Using the unnamed code with PBEsol, we search for the pressure at which Sr2TiSnO6 (Pmm2) has a lattice parameter b of 7.827 Å, to within 0.005 Å. Runs can be done at 0, 2.5, 5 and 7.5 GPa, but not at any setting in between or beyond.

The search begins at 0 GPa, with a result of 7.919 Å. So far the value is too high. Since pressure usually shortens the lattice parameters, the next setting to try is 2.5 GPa, which gives 7.886 Å. Drawing a straight line through the last two points puts the target near 7.0 GPa, so we run at 7.5 GPa, the closest setting available, and get 7.825 Å. That meets the target of 7.827 Å. The search is complete after three runs.

All runs from this study are collected in the following table, from first to last.

```
pressure (GPa)  b (Å)
0               7.919
2.5             7.886
7.5             7.825
```